Aim of this experiment: find the share of Ga replaced by Sc that brings the formation energy of Al2Ga3InN6 (Cm) to −1.02 eV/atom (tolerance 0.03 eV/atom). Method: PBE, as implemented in VASP 6.6.1. Keep in mind that calculations are possible at 0, 33.3, 66.7 and 100 % and at no other settings.

We start at 100 % and obtain −1.24 eV/atom.
We started at the edge of the range of settings, and the value obtained there falls short of the target. This leaves only one side open. The second step therefore takes 33.3 %, and the calculation returns −0.83 eV/atom.
A straight line through the last two runs reaches the target at about 64 %. The nearest available setting is 66.7 %, which gives −1.02 eV/atom.
Since this value is within the tolerance, we stop here, after three runs.